The pressure at which the volume per atom of AlB2As3 (P-3m1) reaches 15.882 Å³ within 0.020 Å³ is sought. It is determined by PBE+D3(BJ) calculations with GPAW. Only 0, 0.5, 1 and 1.5 GPa are supported as settings for new runs.

A first run is made at 0 GPa, giving 16.108 Å³. It is known that pressure lowers the volume per atom. With the current value too high, 0.5 GPa was therefore chosen next, and 15.985 Å³ was obtained. A straight line through the last two runs reaches the target at about 0.92 GPa. The nearest available setting is 1 GPa, which gives 15.871 Å³. This is within the tolerance, and the search ends.